A search over the strain along [0001] under uniaxial stress for a target density in BiSbTe2Se (R3m)

The aim is a density of 7.24 g/cm³ for BiSbTe2Se (R3m), within 0.01 g/cm³, by changing the strain along [0001] under uniaxial stress. Each setting was calculated with LDA, using CP2K. One thing to be aware of is that the setting cannot be varied freely. Runs are possible at -2.4, -1.2, 0, +1.2 and +2.4 % and at no other values.

Starting at -2.4 %, the value is 7.36 g/cm³.
The current result is too high, and stretching a crystal usually lowers its density. Putting those two together, the next setting to try was -1.2 %. It gave 7.32 g/cm³.
From the last two runs, a linear estimate gives about +1.2 %. Taking the nearest available setting, +1.2 %, the result is 7.24 g/cm³.
This is close enough to the target of 7.24 g/cm³, and the search ends after three runs.